### Selection from crystals of space group P3m1 that contain carbon by Young's modulus

For 10 crystals of space group P3m1 that contain carbon, the aim was to find one with a Young's modulus of 177 GPa, within 6 GPa. The Young's modulus was obtained one candidate at a time, with SevenNet-0 in SevenNet 0.13.0. From earlier calculations, the following values of formation energy are available for the candidates:

```
candidate	formation energy (eV/atom)
Zr4Hf2CN5	-1.622
CdSiCS	0.031
TiWC	-0.558
Si5Ge2SnC4	0.255
HfWC	-0.449
ZrWC	-0.383
TiNbCN	-0.817
Zr4Hf2P5C	-1.283
TiNbC	-0.661
Si5Ge6C	0.206
```

The candidates were chosen with the help of earlier results for crystals of space group P3m1 that contain carbon, in which a higher formation energy mostly goes together with a lower Young's modulus.

For Si5Ge6C, the first candidate, the Young's modulus came out as 83 GPa.

Too low, so the search moved to a lower formation energy, choosing TiNbC at -0.661 eV/atom. It gave 178 GPa.

This agrees with the target of 177 GPa within the tolerance, and the search was concluded with this crystal. In total, two runs were made.